This section finds the strain along [001] under uniaxial stress at which the minimum direct gap of SiO2 (Pna2_1) comes to 8.638 eV, within 0.005 eV, using calculations with mBJ in VASP 6.6.1. The crystal structures had been relaxed with PBEsol before these calculations. Calculations are available only at 0, +1.2, +2.4 and +3.6 %.

Starting at 0 %, the result is 8.733 eV. At the first setting, which lies at the edge of the range, the value was too high. The search continues on the only side left, with +1.2 %, and the result is 8.707 eV. By a linear estimate from the last two runs, the target lies at about +4.4 %. The closest setting that can be used is +3.6 %, and it gives 8.638 eV. This meets the target of 8.638 eV within the tolerance, which ends the search.